This entry searches 9 films that contain lithium for one with an electron affinity of 2.4 eV, within 0.1 eV. Each candidate is calculated in turn with PBEsol in VASP. All calculations start from structures that had already been relaxed with PBE. Earlier calculations already give the band gap for every candidate, as listed here.

```
candidate,crystal structure,film,band gap (eV)
LiCl(11-20),wurtzite,13.7 Å,5.8
Li2PdO2(010),Immm,7.6 Å,0.8
Li2Ga2TeSe3(11-20),–,"8 Å, Te at the surface",1.2
LiBC5(010),Amm2,7.6 Å,0.6
LiI(110),–,"11 Å, I at the surface",3.6
Li3Bi(10-11),P6_3/mmc,11.2 Å,0.6
Na2LiGaAs2(110),Cmce,13.9 Å,0.7
LiAlO2(11-20),R-3m,8.5 Å,3.5
LiPbIO(010),C2/m,10.1 Å,2.6
```

For films that contain lithium, earlier results point to a simple pattern: the band gap and the electron affinity tend to move in opposite directions. A larger band gap mostly means a smaller electron affinity, and the choice follows from that.

1. The first candidate is LiBC5(010), and its electron affinity comes out as 4.7 eV.
2. That is too high, so the next candidate has a larger band gap: LiI(110), with 3.6 eV. It gives 2.2 eV.
3. A linear estimate from the last two results points to a band gap of about 3.4 eV. LiAlO2(11-20), at 3.5 eV, is the nearest of those left, and its result is 2.4 eV.

This crystal is within the tolerance, and the search is complete.